Problem: at which share of Te replaced by S does the mean nearest-neighbour distance of PbTe (rock salt) reach 3.2501 Å, within 0.0100 Å? Calculations with revTPSS in VASP 6.6.1 answer this. Results can be obtained for 0, 25, 50, 75 and 100 %, and for no other settings.

At 50 %, the first run gives 3.1235 Å. Since the value is too low and a single run gives no direction, a second run follows at 0 %, with 3.2441 Å. That result is close enough to the target of 3.2501 Å, and the search stops after two runs.